**Matching a required minimum optical phonon frequency within crystals of space group Pmn2_1**

Among 12 crystals of space group Pmn2_1, we look for one whose minimum optical phonon frequency equals 113.40 cm⁻¹ within 4.00 cm⁻¹. UPET calculates the minimum optical phonon frequency at the PET-OMat-S level for one candidate at a time. For each candidate, the bulk modulus is known from earlier calculations and appears in the following table.

| candidate | bulk modulus (GPa) |
|---|---|
| GaNi2As | 129.29 |
| GaNiIrBi | 120.53 |
| MgNi2AgGe2 | 102.47 |
| MnFeP2 | 177.36 |
| MgAu2SiS4 | 12.17 |
| HfMnSi2 | 148.08 |
| HgGeB2C | 83.84 |
| Ti2CoNiSi2 | 169.41 |
| Li2MnAlO4 | 80.99 |
| Ti2CoAuP2 | 132.38 |
| NiRuSi2 | 190.20 |
| ZrPtGe2 | 113.72 |

The choice draws on earlier results for crystals of space group Pmn2_1: where the bulk modulus is higher, the minimum optical phonon frequency is mostly higher as well.

The first calculation, for MgAu2SiS4, returns a minimum optical phonon frequency of 29.62 cm⁻¹.

Below target. Next comes HgGeB2C, with a higher bulk modulus (83.84 GPa), and the result is 45.81 cm⁻¹.

To raise the value, we pick a crystal with a higher bulk modulus, HfMnSi2 at 148.08 GPa. It gives 115.78 cm⁻¹.

That value meets the target, which identifies this crystal and ends the search.